The question considered here is which of 15 films that contain boron has an electron affinity of 2.918 eV, within 0.070 eV. The electron affinity is calculated for one candidate at a time with HSE06@PBE in GPAW. Before these calculations, the structures were relaxed with a different method, PBEsol. Listed below is the band gap of each candidate, as found in earlier calculations.

| candidate | crystal structure | film | band gap (eV) |
|---|---|---|---|
| InBAsP(100) | Pmn2_1 | 7.4 Å | 1.8 |
| B4PN3(010) | Cm | 4.1 Å | 2.8 |
| GaBSO2(010) | Ima2 | 9.0 Å | 2.2 |
| B10Sb2P3N5(11-20) | – | 7 Å, Sb at the surface | 1.2 |
| Ga4BN5(10-10) | – | 14 Å, B at the surface | 3.2 |
| AlB3PN3(010) | Cm | 7.0 Å | 2.1 |
| Sr2MgB2S6(100) | C2/m | 9.7 Å | 2.7 |
| Al2BP3(100) | I-4m2 | 7.2 Å | 1.0 |
| NbBO4(110) | I4_1/amd | 8.8 Å | 4.8 |
| AlBN2(010) | Pmc2_1 | 5.0 Å | 3.1 |
| TaBO4(110) | I4_1/amd | 8.8 Å | 5.3 |
| Al2B3P5(010) | Cm | 5.1 Å | 0.7 |
| B2PN(11-20) | R3m | 7.2 Å | 1.0 |
| Al2In2BAs5(010) | Cm | 6.0 Å | 0.8 |
| GaBN2(11-20) | R3m | 5.8 Å | 3.3 |

The choice follows a trend seen in earlier results for films that contain boron, in which a larger band gap mostly goes with a smaller electron affinity.

The search begins with B2PN(11-20). Its electron affinity is calculated to be 4.369 eV. A larger band gap is called for, as the last value was too high. For GaBN2(11-20), with a band gap of 3.3 eV, the calculation gives 2.891 eV. Since this result is within the tolerance, the crystal in question is the one looked for.